Which of 12 crystals of three elements has an effective electron mass of 0.361 mₑ, within 0.020 mₑ? The effective electron mass is calculated for one candidate at a time with PBE in VASP. From earlier calculations, the band gap of every candidate is already known, as listed below.

| candidate | band gap (eV) |
|---|---|
| Cd2TeS (P-4m2) | 0.45 |
| Al2BN3 (P6_3mc) | 4.32 |
| MgHfO3 (I4/mcm) | 2.06 |
| Zn4SeS3 (R3m) | 1.44 |
| Mg4Zn3O7 (Imm2) | 2.09 |
| Al3In4P7 (R3m) | 1.19 |
| MgAgF3 (cubic perovskite) | 2.07 |
| AsPO4 (Cmcm) | 1.42 |
| Li8PbO6 (R-3) | 2.34 |
| Zn3CdS4 (Amm2) | 1.56 |
| Li3PSe4 (I-42m) | 1.88 |
| Al2B3As5 (C2) | 0.99 |

For crystals of three elements, earlier results point to a trend: a larger band gap mostly comes with a larger effective electron mass. The choice of candidates follows it. First comes Li3PSe4, whose effective electron mass comes out as 1.078 mₑ. This is too high, so a crystal with a smaller band gap comes next: Cd2TeS, whose band gap is 0.45 eV. It gives 0.063 mₑ. A straight line through the last two results puts the target at a band gap of about 0.87 eV. Of the candidates left, Al2B3As5 comes nearest (0.99 eV), and it gives 0.361 mₑ. With this crystal found, the search is complete after three runs.